Which of 10 films that contain gallium has an ionisation energy of 4.92 eV, within 0.05 eV? We calculated the ionisation energy with r2SCAN in VASP 6.6.1, one candidate at a time.

The band gap of each candidate, known from earlier calculations, is listed in the following table.

```
candidate          crystal structure    film  band gap (eV)
Al3Ga2Sb5(11-20)                 R3m   4.3 Å           1.56
AlGa2SbAs2(11-20)               P3m1   4.1 Å           1.81
Ga2In3P5(100)                  I-4m2   4.0 Å           1.68
AlGaPN(11-20)                   P3m1   8.7 Å           1.05
GaAlAs2(100)                  Pmn2_1   6.0 Å           0.62
Sr2GaSbO6(100)                  I4/m  11.0 Å           1.52
GaIn2Sb2As(11-20)               P3m1   6.6 Å           0.48
ZnGa2S4(101)                   I-42m  14.0 Å           2.42
AlGaSbAs(11-20)                  R3m   8.3 Å           1.13
Sc5GaN6(010)                    C2/m   9.4 Å           1.32
```

Earlier results for films that contain gallium show that those with a larger band gap mostly have a higher ionisation energy. This trend was used to guide the choice among the candidates.

The search started with AlGaSbAs(11-20), whose ionisation energy comes out as 5.15 eV.

The value lies above the target. The next candidate, AlGaPN(11-20), has a smaller band gap of 1.05 eV and gives 5.17 eV.

Contrary to the rule of thumb, the result for AlGaPN(11-20) moved away from the target, indicating that the band gap is not the only factor. With the value above the target, the search moved to GaAlAs2(100), a crystal with a smaller band gap (0.62 eV), which gives 5.47 eV.

The outcome for GaAlAs2(100) does not follow the rule of thumb, suggesting that the band gap accounts for only part of the variation. To lower the result, we selected a crystal with a smaller band gap: GaIn2Sb2As(11-20), at 0.48 eV. Its calculation yields 4.91 eV.

With the tolerance met, this crystal is identified as the one sought.